We are looking for a crystal among 16 crystals that contain titanium with a formation energy of -2.8644 eV/atom, give or take 0.1000 eV/atom. Each candidate is calculated in turn with PBEsol in VASP 6.6.1.

For each candidate, the mean nearest-neighbour distance is already known from earlier calculations:

```
candidate            mean nearest-neighbour distance (Å)
La2Ti2SeO5 (P4/mmm)                               2.1683
Ti5SnN6 (C2/m)                                    2.1319
TiW3O8 (P2/m)                                     1.9666
Ti2Nb2MoN5 (Cm)                                   2.1049
TiAgS2 (C2/m)                                     2.3809
Ti2TaPd3Ge3 (Amm2)                                2.5394
TiNbO4 (Pnc2)                                     1.9398
Ti3Ta2CN4 (Cm)                                    2.1447
TiAl8Ni3 (C222)                                   2.4871
TiVGe2 (Pmm2)                                     2.6291
La2ScTiO6 (Pm)                                    2.0529
TiAlCoNi (P4mm)                                   2.4875
Ti3GeO8 (C2)                                      1.7761
TiWH2O6 (R3)                                      1.5318
ZrTi3N4 (Pm-3m)                                   2.1581
ZrHfTi3N5 (Imm2)                                  2.1499
```

The choice is guided by a trend seen in earlier results for crystals that contain titanium: the ones with a larger mean nearest-neighbour distance mostly have a higher formation energy.

We start with ZrHfTi3N5, which gives -1.9171 eV/atom. To bring the value down, we choose a crystal with a smaller mean nearest-neighbour distance, namely TiNbO4 (1.9398 Å). The result is -2.8836 eV/atom. So this crystal matches within the tolerance, and the search stops here.